For ZnHgS2 (R3m), the biaxial strain in the (11-20) plane is to be found at which the density equals 6.137 g/cm³ to within 0.007 g/cm³. The question is answered by calculations with Stillinger-Weber, using LAMMPS. No settings other than -2.4, -1.6, -0.8 and 0 % were considered in the calculations.

The value obtained in the first run, at -2.4 %, is 6.290 g/cm³.

The next run used -0.8 %, which gave 6.192 g/cm³. This setting was chosen on the side indicated by physics, since stretching a crystal usually lowers its density and the preceding value was too high.

A straight line through the last two runs reaches the target at about +0.10 %. The nearest available setting is 0 %, which gives 6.141 g/cm³.

The target 6.137 g/cm³ is thereby reached within the tolerance, and no further runs were made.